# Films with (11-20) faces: selection by ionisation energy

The task is to find, among 9 films with (11-20) faces, one with an ionisation energy of 6.27 eV to within 0.04 eV. Candidates are calculated one by one with PBEsol+D3(BJ) in SIESTA 5.4.2. Values of the band gap from earlier calculations are given for each candidate in the table below.

| candidate | crystal structure | film | band gap (eV) |
|---|---|---|---|
| RbLaF4(11-20) | R-3m | 8.3 Å | 6.188 |
| Cd2HgS3(11-20) | P3m1 | 4.1 Å | 2.019 |
| CdZnS2(11-20) | P3m1 | 5.9 Å | 2.530 |
| MgZnO2(11-20) | P3m1 | 4.9 Å | 2.360 |
| MgHgS2(11-20) | R3m | 4.1 Å | 2.575 |
| Zn2AsBr(11-20) | R3m | 8.1 Å | 1.363 |
| ZnCdSe2(11-20) | R3m | 8.3 Å | 1.809 |
| In2S3(11-20) | R-3c | 13.1 Å | 0.423 |
| Sr2IN(11-20) | R-3m | 4.0 Å | 1.571 |

Among films with (11-20) faces, a larger band gap has mostly gone with a higher ionisation energy in earlier results, and the choice is guided by this.

1. The first calculation, for Cd2HgS3(11-20), yields 5.69 eV.
2. The value lies below the target, so MgHgS2(11-20), whose band gap of 2.575 eV is larger, is calculated next, giving 6.08 eV.
3. The result falls short of the target. The next candidate is therefore RbLaF4(11-20), whose band gap is larger at 6.188 eV, and it yields 6.84 eV.

The search ended without a match. On the results so far and the rule that guided the search, the wanted crystal should have a band gap between 2.575 eV and 6.188 eV, but none of the untried candidates falls within that range. The closest result was that of MgHgS2(11-20), at 6.08 eV.